Using PET-OMat-S in UPET, we go through 13 crystals of space group I-4m2 that contain sulfur one by one, looking for a Debye temperature of 278.5 K within 5.0 K.

From earlier calculations, the mean nearest-neighbour distance is already known for every candidate:

| candidate | mean nearest-neighbour distance (Å) |
|---|---|
| Zn3SeS2 | 2.387 |
| Hg3SeS2 | 2.623 |
| Mg3SeS2 | 2.494 |
| Cd3SeS2 | 2.595 |
| Mg3Se2S | 2.538 |
| MgHg4S5 | 2.559 |
| Zn2HgS3 | 2.403 |
| Mg5TeS4 | 2.512 |
| Zn5TeS4 | 2.404 |
| Zn2CdSeS2 | 2.431 |
| Be4CdSe3S2 | 2.234 |
| Zn2CdSe2S | 2.472 |
| Cd5TeSe2S2 | 2.656 |

Earlier results for crystals of space group I-4m2 that contain sulfur show that those with a larger mean nearest-neighbour distance mostly have a lower Debye temperature, which helps choose where to look next. To start, we calculate Zn3SeS2 and get 319.2 K. The result is too high, so the next mean nearest-neighbour distance should be larger. Zn2CdSe2S has 2.472 Å. It gives 252.2 K. Following a straight line through the two latest results, we aim for a mean nearest-neighbour distance of about 2.439 Å. That points to Zn2CdSeS2 (2.431 Å), which gives 276.2 K. That fits the target of 278.5 K, so this crystal is the answer.